We searched for the pressure at which the density of Re (hcp) equals 21.826 g/cm³ to within 0.020 g/cm³. All runs used LDA as implemented in SIESTA. Calculations are available only at 0, 2.5, 5 and 10 GPa.

The starting point was 0 GPa, which gave 21.570 g/cm³. So far the result is too low. It is known that pressure raises the density. The search therefore moves to 2.5 GPa. There the value is 21.696 g/cm³. A linear estimate from the last two runs places the target near 5.1 GPa. We used the nearest available setting, 5 GPa, and obtained 21.816 g/cm³. This meets the tolerance. In total, the search required three runs.

The runs described in this section are listed below in the order of execution.

```
pressure (GPa)  density (g/cm³)
0                        21.570
2.5                      21.696
5                        21.816
```